## A search over biaxial strain in the (001) plane for a target band gap in Si2GeN4 (P2_1/m)

For Si2GeN4 (P2_1/m), we look for the biaxial strain in the (001) plane that gives a band gap of 3.55 eV, accepting a deviation of 0.02 eV. The runs are done with VASP at the LDA level. Each run must use one of the settings -1, 0, +1 and +2 %. Other settings are not available.

The starting point is +1 %, with a result of 3.68 eV. The value is above the target. A single run does not show the direction, so we try 0 % next and obtain 3.81 eV. Drawing a straight line through the last two results, we expect the target near +2.0 %. The closest setting we can use is +2 %. It gives 3.54 eV. The result is within the tolerance, which completes the search. In total we made three runs.